**Screening tantalum vacancies for a target defect formation energy**

This search identifies, among 14 tantalum vacancies, a crystal whose defect formation energy equals 17.90 eV within 0.10 eV, calculating one candidate at a time (SevenNet-l3i5, SevenNet 0.13.0). The maximum shift of a host atom of each candidate is known from earlier calculations, as listed below.

```
candidate  crystal structure                                      defect  max. shift of a host atom (Å)
TaW                CsCl type                Ta vacancy, cell of 31 atoms                           0.12
TiTaB4                P6/mmm                Ta vacancy, cell of 23 atoms                           0.03
Ta3CN2                  Pmm2  Ta vacancy (site 1 of 4), cell of 23 atoms                           0.24
TaWSe4                     –         Ta vacancy, sheet, cell of 35 atoms                           0.15
ZrTa2C3                 P2/m  Ta vacancy (site 1 of 3), cell of 23 atoms                           0.16
TaSnS2              P6_3/mmc                Ta vacancy, cell of 31 atoms                           0.15
TaNb2SiC4               P3m1                Ta vacancy, cell of 31 atoms                           0.29
TiTaAlC                P-3m1                Ta vacancy, cell of 31 atoms                           0.07
TaAl                  P4/mmm                Ta vacancy, cell of 31 atoms                           0.06
TaNbW2                  Pmmm                Ta vacancy, cell of 31 atoms                           0.13
TaCu                    R-3m                Ta vacancy, cell of 31 atoms                           0.13
TaSi3C4                 P3m1                Ta vacancy, cell of 31 atoms                           0.11
Ta3NbO10                Amm2  Ta vacancy (site 3 of 3), cell of 27 atoms                           0.41
TaWCN                   Pmm2                Ta vacancy, cell of 31 atoms                           0.17
```

Earlier results show that tantalum vacancies with a larger maximum shift of a host atom mostly have a higher defect formation energy. The selection follows this trend.

First, the Ta vacancy in TiTaAlC is calculated: 3.19 eV. The result falls short of the target. Next is the Ta vacancy in Ta3NbO10, with a larger maximum shift of a host atom of 0.41 Å, which yields 17.90 eV. This crystal meets the target of 17.90 eV, ending the search after two runs.